# Finding the biaxial strain in the (001) plane that gives TiMoTe4 (P2_1/m) a target density

We looked for the biaxial strain in the (001) plane that brings the density of TiMoTe4 (P2_1/m) to 7.10 g/cm³ (tolerance 0.02 g/cm³), calculating with PBE+D3(BJ) in VASP. We can carry out calculations at -3, -1.5, 0, +1.5 and +3 %, and at no other settings.

At 0 % the result is 7.22 g/cm³.

At this stage the value is too high. Given that stretching a crystal usually lowers its density, the next setting is +3 %, at 6.97 g/cm³.

A straight line through the last two runs reaches the target at about +1.4 %. The nearest available setting is +1.5 %, which gives 7.10 g/cm³.

That meets the tolerance, and the search finishes after three runs.